So we have 8 sheets that contain zirconium to pick from. Target ionisation energy: 6.1 eV, tolerance 0.1 eV. Calculations are r2SCAN+rVV10 in VASP, one crystal at a time.

Here is what earlier calculations give for the mean nearest-neighbour distance of each candidate.

```
candidate	form	mean nearest-neighbour distance (Å)
ZrS2	2 layers	2.566
ZrIN	2 layers	2.456
ZrSnS4	3 layers	2.557
ZrI2	single layer	2.938
Zr2HfSnSe8	2 layers	2.671
ZrHfSn2Se8	single layer	2.668
ZrNCl	single layer	2.338
ZrHfSn2S8	single layer	2.538
```

For sheets that contain zirconium, a larger mean nearest-neighbour distance mostly goes with a lower ionisation energy. That is what earlier results show. So it guides our choice. The first run is ZrS2, and it gives 6.8 eV. That's above the target. We go for a larger mean nearest-neighbour distance: Zr2HfSnSe8, with 2.671 Å. Result: 6.1 eV. That is close enough to 6.1 eV. We are done after two runs.